We look for the pressure at which the density of RuPbO4 (Cmmm) reaches 7.853 g/cm³, within 0.040 g/cm³, and answer this with MACE-MPA-0 calculations in MACE 0.3.16. At present the workflow accepts just the settings 0, 4, 8 and 12 GPa.

The first run, at 8 GPa, gives 8.369 g/cm³.

The current value is too high, and pressure raises the density. The next run therefore uses 4 GPa and returns 8.130 g/cm³.

A linear estimate from the last two runs puts the target near −0.6 GPa. We run the nearest available setting, 0 GPa, and get 7.826 g/cm³.

The value is close enough to 7.853 g/cm³, so no further runs follow.